## Finding the biaxial strain in the (100) plane that gives CaCdMo2O8 (I-4) its target in-plane stress

We look for the biaxial strain in the (100) plane that gives CaCdMo2O8 (I-4) an in-plane stress of -1.29 GPa, to within 0.10 GPa, using PBEsol in GPAW. The setup allows runs at -1, -0.5, +0.5 and +1 % and at no other settings.

At -0.5 % the calculation returns -0.66 GPa. The current value is too high. Because more stretching needs more tensile stress, the search continues with -1 % and gets -1.34 GPa. That lies close enough to -1.29 GPa, and the search ends after two runs. Between the runs, interpolation places exactly -1.29 GPa at roughly -0.963 %.